Calculations with GLLB-SC in GPAW 26.7.0 are used to determine the biaxial strain in the (0001) plane at which the band gap of MoS2 (R3m) equals 1.220 eV, within 0.007 eV. All structures used here had been relaxed beforehand, with PBE+D3(BJ). Only a limited set of settings is available for the calculations, namely -3, -2, -1 and 0 %.

A starting value of 1.240 eV is obtained at -1 %. The value exceeds the target, but one run does not show which way to go. A further run at -2 % is made, and 1.287 eV is obtained. A step in the opposite direction is required, and so 0 % is chosen. It yields 1.204 eV. The search is ended without success. Although 1.220 eV is bracketed by the results for -1 % and 0 %, both lie outside the tolerance. The best available setting is 0 %, with 1.204 eV, while interpolation suggests that the target would be reached at about -0.4 %.